# Search over biaxial strain in the (0001) plane for a set strain normal to the plane of HfSiC2 (R3m)

HfSiC2 (R3m): which biaxial strain in the (0001) plane gives a strain normal to the plane of -0.575 %, to within 0.100 %? Calculations with PBEsol in GPAW should answer this. We are restricted to -2, -1, +1 and +2 %. Any other setting cannot be run.

Run 1, at +2 %, gives -1.098 %. The result is too low, and a crystal that is stretched in a plane usually gets thinner across it. Moved to -1 % accordingly, which gives 0.536 %. The last two runs, joined by a straight line, meet the target at roughly +1.0 %. Using +1 %, the nearest available, gives -0.545 %. That meets the target of -0.575 % within tolerance. No further runs needed.